We want to find, among 15 films that contain gallium, a crystal whose band gap is 0.90 eV, allowing 0.07 eV. The band gap is calculated for one candidate after another with PBEsol in VASP 6.6.1.

For each candidate the mean nearest-neighbour distance is known from earlier calculations, and the values are as follows.

```
candidate	crystal structure	film	mean nearest-neighbour distance (Å)
GaAlSb2(010)	Cm	8.3 Å	2.71
MgGaIn2(110)	I-4m2	8.8 Å	3.08
Ga3Sb2As(100)	I-4m2	6.3 Å	2.55
GaAlP2(11-20)	P3m1	9.6 Å	2.33
ScGa2InN4(010)	–	12 Å, Sc at the surface	1.98
Ga2AsP(11-20)	P3m1	3.9 Å	2.32
GaAlN2(010)	Pmc2_1	16.3 Å	1.88
Al2Ga3Sb2As3(11-20)	R3m	4.1 Å	2.45
Al2GaSb3(100)	Imm2	8.7 Å	2.65
Sc2GaN3(001)	I4/mmm	13.2 Å	2.12
GaAgTeSe(010)	Cm	4.0 Å	2.53
GaIn2As2N(100)	Imm2	5.8 Å	2.19
Ga5Bi2Sb3(100)	–	14 Å, Bi at the surface	2.82
Ga3In2SbAs4(100)	I-4m2	6.3 Å	2.54
GaInSb2(11-20)	P3m1	6.7 Å	2.69
```

Among films that contain gallium, a larger mean nearest-neighbour distance has mostly gone with a smaller band gap in earlier results. We use this to decide which candidate to try.

1. Our first choice is GaAlN2(010). The result is 2.36 eV.
2. Since the value is too high, we pick a candidate with a larger mean nearest-neighbour distance. That is Al2Ga3Sb2As3(11-20), at 2.45 Å, which yields 1.47 eV.
3. The straight line through the two most recent results meets the target at a mean nearest-neighbour distance near 2.82 Å. So Ga5Bi2Sb3(100) is next, at 2.82 Å, and it gives 0.00 eV.
4. From a linear estimate based on the last two results, the target lies at a mean nearest-neighbour distance of about 2.59 Å. The nearest remaining candidate, Ga3Sb2As(100) with 2.55 Å, gives 0.00 eV.
5. We are below the target, so we move to a smaller mean nearest-neighbour distance and take GaAgTeSe(010) (2.53 Å). The result is 0.00 eV.

Here the search comes to an end, and without a result. What the computations and the guiding rule tell us is that the mean nearest-neighbour distance of the wanted crystal lies between 2.45 Å and 2.53 Å. None of the candidates still untried sits in that range. For reference, the closest we got was 1.47 eV, for Al2Ga3Sb2As3(11-20), across five runs in total.